For TiCd2GeO6 (R3), I need the biaxial strain in the (0001) plane that brings the volume per atom to 12.13 Å³, within 0.03 Å³. The runs use PBE in Quantum ESPRESSO 7.5. Only -2, -1, 0, +1 and +2 % can be computed, so I stay with those.

First run, at 0 %: 12.06 Å³. The value so far is too low. Since stretching a crystal usually gives it more volume, I moved to +1 %, which gave 12.19 Å³. No setting meets the tolerance. The target lies between the results of 0 % and +1 %, but neither is close enough. The closer one is +1 %, with 12.19 Å³. A straight line between the two results reaches 12.13 Å³ at about +0.5 %.